Data for Al2NiRu (P4/mmm): volume per atom against biaxial strain in the (110) plane

At which biaxial strain in the (110) plane does the volume per atom of Al2NiRu (P4/mmm) reach 12.85 Å³, within 0.03 Å³? This is determined by calculations with PBEsol in Quantum ESPRESSO. No settings other than -1, 0, +1 and +2 % were considered in the calculations.

The search is started at +1 %, where 12.69 Å³ is obtained. The next run used +2 %, which gave 12.87 Å³. This setting was chosen on the side indicated by physics, since stretching a crystal usually gives it more volume and the preceding value was too low. The deviation from the target is within the tolerance. The search was therefore closed.